The aim was to find the pressure at which the density of CoPd3Si3Ge (Pm) reached 7.98 g/cm³ within 0.02 g/cm³. This was determined from PBE calculations in SIESTA. The grid of settings comprised 0, 2, 4 and 8 GPa only.

Starting at 4 GPa, we obtained 7.81 g/cm³.

The run so far had given a value that was too low. The next setting, 8 GPa, was taken on the side indicated because pressure raises the density. It yielded 7.99 g/cm³.

This lay close enough to the target of 7.98 g/cm³, and the search stopped after two runs.

An interpolation of the results indicated that exactly 7.98 g/cm³ would be obtained at roughly 7.78 GPa.